Among 17 crystals that contain selenium, a crystal with a band gap of 1.66 eV, within 0.08 eV, is sought. Candidates are calculated one after the other with HSE06+D3(BJ) in VASP. Before the values were calculated, the structures were relaxed with PBE. The mean atomic mass of each candidate is already known and is listed below.

| candidate | structure | mean atomic mass (u) |
|---|---|---|
| Cd5Te2SeS2 | I-4m2 | 96.0 |
| Cd4Hg2Se5S | P3m1 | 106.5 |
| CdHgSeS | P3m1 | 106.0 |
| Rb2Na2Se3S3 | Cm | 55.0 |
| ZnCdTeSe | R3m | 96.1 |
| Zn8Te5Se2S | Pm | 84.4 |
| Hg2GeSe4 | I-4 | 112.8 |
| NaBiP2Se6 | P2_1 | 76.8 |
| Cd6Se5S | P3m1 | 91.8 |
| CaSe | rock salt | 59.5 |
| Mg6Te3SeS2 | P-62m | 56.0 |
| Mg3ZnHg2Se6 | P3m1 | 84.4 |
| ZnSe | wurtzite | 72.2 |
| Zn8TeSe2S5 | Pm | 60.6 |
| MgSe | rock salt | 51.6 |
| NaAgBi2P4Se12 | P1 | 81.0 |
| Mg2ZnHgTe3Se | Aem2 | 97.0 |

In choosing candidates, use is made of earlier results for crystals that contain selenium, in which a smaller band gap was mostly found where the mean atomic mass was higher.

A first calculation was made for CaSe, giving 3.07 eV. Since the result was too high, Mg2ZnHgTe3Se was chosen next for its higher mean atomic mass of 97.0 u. A value of 1.63 eV was obtained. With this result, the crystal sought is identified, and the search is stopped.